### Finding the share of Na replaced by Li that gives Na6CdBr8 (Fm-3m) a target volume per atom

The question addressed here is what share of Na replaced by Li gives Na6CdBr8 (Fm-3m) a volume per atom of 27.76 Å³, to within 0.30 Å³. Each step is a calculation with PBEsol, carried out in SIESTA. The available settings are limited to 0, 33.3, 50, 83.3 and 100 %.

The first run, at 100 %, gives 21.96 Å³. An undershoot at the very first run, which used the outermost setting, leaves a single direction open. Moving one step in that direction, to 83.3 %, gives 22.86 Å³. The last step went in the right direction but not far enough, so the next run is at 50 %, further on. It gives 24.86 Å³. The last two runs, joined by a straight line, point to about 2 %. Taking the nearest available setting, 0 %, gives 27.72 Å³. The value is accepted, being within the tolerance, and the search ends.